The question is at which pressure the minimum direct gap of YScAl2O6 (P-3m1) reaches 4.184 eV, within 0.020 eV. Calculations with PBE in ABINIT 10.8.3 answer it. The available runs are limited to 0, 2.5, 5 and 10 GPa.

The first run, at 10 GPa, gives 4.438 eV. Too high a result at the end of the range leaves only one direction open. The first run gave such a result. The next run therefore uses 5 GPa. It yields 4.279 eV. A straight line through the last two runs reaches the target at about 2.0 GPa. The nearest setting available is 2.5 GPa. It gives 4.195 eV. This meets the target of 4.184 eV within the tolerance. The search is complete.

For reference, the runs are listed below in the order in which they were made.

\begin{tabular}{lr}
\hline
pressure (GPa) & minimum direct gap (eV) \\
\hline
10 & 4.438 \\
5 & 4.279 \\
2.5 & 4.195 \\
\hline
\end{tabular}